Search over 8 sheets that contain oxygen for an electron affinity of 2.307 eV, within 0.060 eV. Method: LDA. Program: GPAW. One candidate per run. Relaxation of the structures was done earlier, with r2SCAN+rVV10. Known band gap, taken from earlier calculations, per candidate:

| candidate | form | band gap (eV) |
|---|---|---|
| PbO | 2 layers | 2.32 |
| B2O3 | single layer | 5.15 |
| HfSnO3 | single layer | 3.41 |
| SnO | 2 layers | 2.06 |
| SnPHO3 | single layer | 4.01 |
| MoO3 | 2 layers | 1.77 |
| CdH2O2 | single layer | 2.17 |
| GeO | single layer | 2.01 |

For sheets that contain oxygen, earlier results indicate that the electron affinity is mostly smaller where the band gap is larger. The search uses this to decide which candidate to try.

1. The search starts with SnPHO3. The result is 2.166 eV.
2. Too low. Next is a crystal with a smaller band gap, HfSnO3 at 3.41 eV. Result: 2.319 eV.

This is the one that was looked for, with the target of 2.307 eV met.